The task is to pick from 12 crystals that contain gallium the one whose band gap comes within 0.10 eV of 3.60 eV. Calculations with PW91 in GPAW are run for one candidate at a time. The calculations were done on structures relaxed beforehand with a separate method, PBEsol.

Before any calculation, the mean atomic mass of all candidates is known. It is listed below.

| candidate | mean atomic mass (u) |
|---|---|
| GaInSbP (Pm) | 84.32 |
| GaGeSbSe4 (I-4m2) | 82.86 |
| Al5GaN6 (P3m1) | 24.06 |
| Sc2Al2GaInN6 (C2) | 34.37 |
| AlGaInSb3 (Imm2) | 96.13 |
| AlGaSbAs (Pmm2) | 73.35 |
| Ga2O3 (R-3) | 37.49 |
| AlGa2As2N (Pm) | 55.05 |
| Al2GaP3 (I-4m2) | 36.10 |
| GaIn2SbAs2 (P3m1) | 95.16 |
| Al2GaAs3 (P3m1) | 58.08 |
| AlGaInSbN2 (Cm) | 60.22 |

Earlier results for crystals that contain gallium show that mean atomic mass and band gap mostly move in opposite directions, so that a higher mean atomic mass tends to go with a smaller value of band gap. We use this to guide the choice among the candidates. For GaInSbP, our first candidate, the result is 0.00 eV. That falls short, so we pick a candidate with a lower mean atomic mass, namely Al5GaN6 (24.06 u), which yields 3.58 eV. This is the crystal we were looking for, and it took two runs to find it.